The question was which of 9 crystals of space group Pm-3n had a volume per atom of 15.28 Å³, within 0.20 Å³. We calculated the volume per atom one candidate at a time, with PET-MAD-S 1.6 in UPET 0.3.1. This was the mean atomic mass we already knew for each candidate:

<table>
<tr><th>candidate</th><th>mean atomic mass (u)</th></tr>
<tr><td>Nb3Sn</td><td>99</td></tr>
<tr><td>Nb3Pb</td><td>121</td></tr>
<tr><td>Nb3Al</td><td>76</td></tr>
<tr><td>LaPd3Se4</td><td>97</td></tr>
<tr><td>Nb3Ge</td><td>88</td></tr>
<tr><td>Ta</td><td>181</td></tr>
<tr><td>Ti3Pd</td><td>63</td></tr>
<tr><td>Cr3Ir</td><td>87</td></tr>
<tr><td>V3Sb</td><td>69</td></tr>
</table>

The choice was guided by earlier results for crystals of space group Pm-3n, where those with a higher mean atomic mass mostly also had a larger volume per atom.

We started with Cr3Ir, which gave 12.30 Å³.

The value was too low. Next came Nb3Pb, a crystal with a higher mean atomic mass (121 u), and it gave 19.26 Å³.

We drew a straight line through the last two points, which hit the target at a mean atomic mass of about 102 u. The closest remaining candidate was Nb3Sn (99 u), and it came out at 18.78 Å³.

To bring the value down, the next pick had a lower mean atomic mass. It was Nb3Ge, whose mean atomic mass was 88 u, and the result was 17.21 Å³.

Here is how this one ended. We were aiming for 15.28 Å³, and by then the results and the search rule had narrowed the mean atomic mass to the range from 87 u to 88 u. None of the candidates still untried fell inside it, so the search stopped. The closest value came from Nb3Ge, with 17.21 Å³.